### Which of the crystals of three elements has the wanted minimum direct gap

The question was which of these 12 crystals of three elements has a minimum direct gap of 2.86 eV, give or take 0.20 eV. I ran the candidates one by one with B3LYP in VASP. Before these runs, the structures were relaxed with a different method, PBE.

Each candidate's mean atomic mass was already available:

```
candidate     structure  mean atomic mass (u)
CeTeO      half-Heusler                 94.57
BiVO4          I4_1/amd                 53.99
ZrTiO4           P2_1/m                 33.85
YScO3              P3m1                 36.37
ScBN2            Pna2_1                 20.95
Li4AgBr5         I4/mmm                 53.52
SrTiO3              R3m                 36.70
CeSO       half-Heusler                 62.73
Ga5As2P3          I-4m2                 59.14
BaTiO3             P4mm                 46.64
LaCuO2             R-3m                 58.61
MgZnF4             Cmmm                 27.61
```

For crystals of three elements, earlier results show a clear trend. A higher mean atomic mass usually means a smaller minimum direct gap. So I picked candidates with that in mind.

1. First up was Li4AgBr5. The result was 4.96 eV.
2. That is too high, so I picked a crystal with a higher mean atomic mass: CeSO, at 62.73 u. It gave 2.76 eV.

That matches 2.86 eV within the tolerance. This is the one. It took two runs.